## Progress on screening crystals of space group Fm-3m by density of states near the Fermi level

We have 13 crystals of space group Fm-3m and want one whose density of states near the Fermi level is 0.495 states/eV per atom, give or take 0.050 states/eV per atom. The density of states near the Fermi level is calculated with PBE in CP2K 2026.2, one candidate at a time. Earlier calculations already give the volume per atom of each candidate, listed below.

| candidate | volume per atom (Å³) |
|---|---|
| MgSc6CdC2 | 19.31 |
| Ba2CoMoO6 | 13.61 |
| Cs2AuPtO6 | 15.75 |
| BaSrTa2O6 | 13.60 |
| Ba2TiTaO6 | 13.64 |
| Zn6SnPbO2 | 17.02 |
| Ti3Sn | 18.18 |
| Ba2CdOsO6 | 15.06 |
| TaW3 | 16.43 |
| CaLaNi2S6 | 18.92 |
| Si3Sn | 18.43 |
| Hf3Sn | 21.90 |
| Zr3Sn | 22.36 |

In earlier results for crystals of space group Fm-3m, those with a larger volume per atom have tended to show a higher density of states near the Fermi level, and we use that to choose the next candidate. First up is Ba2TiTaO6, with a density of states near the Fermi level of 0.251 states/eV per atom. That is too low, so we moved to a crystal with a larger volume per atom: Cs2AuPtO6, at 15.75 Å³. It gives 1.277 states/eV per atom. To bring the value down to the target, we chose a crystal with a smaller volume per atom, namely Ba2CdOsO6 at 15.06 Å³. The result is 0.495 states/eV per atom. This crystal meets the target of 0.495 states/eV per atom, which completes the search.